Among 11 crystals that contain aluminium, which one has a formation energy of −0.92 eV/atom? The tolerance is 0.08 eV/atom. Candidates are calculated one after another with r2SCAN+rVV10 in the unnamed plane-wave code. For each candidate, the mean nearest-neighbour distance is already available from earlier calculations. These values are collected in the following table.

```
candidate          mean nearest-neighbour distance (Å)
Al3SbAsP (Imm2)                                   2.46
AlGa5N6 (R3)                                      1.92
Sc5AlN6 (P-6m2)                                   2.10
AlRh2W (P4/mmm)                                   2.60
Y2ScAlO6 (P-6m2)                                  2.01
AlOs2Mo (Heusler)                                 2.64
NbAlRh2 (P4/mmm)                                  2.62
AlGaSbAs (R3m)                                    2.50
AlRu2Mo (Heusler)                                 2.63
AlGa3O6 (R3)                                      1.90
Al3Co4Si (R3)                                     2.31
```

Earlier results indicate a rule for crystals that contain aluminium. Those with a larger mean nearest-neighbour distance mostly show a higher formation energy. The search relies on this rule.

1. The first candidate is AlRu2Mo. Its formation energy comes out as −0.34 eV/atom.
2. The target is lower than this result. A candidate with a smaller mean nearest-neighbour distance is therefore chosen. Al3SbAsP, at 2.46 Å, gives −0.48 eV/atom.
3. The target is estimated at a mean nearest-neighbour distance of about 1.93 Å by a straight line through the last two points, and AlGa5N6, with 1.92 Å, is the closest remaining choice. It gives −0.87 eV/atom.

This crystal meets the requirement. The search ends after three runs.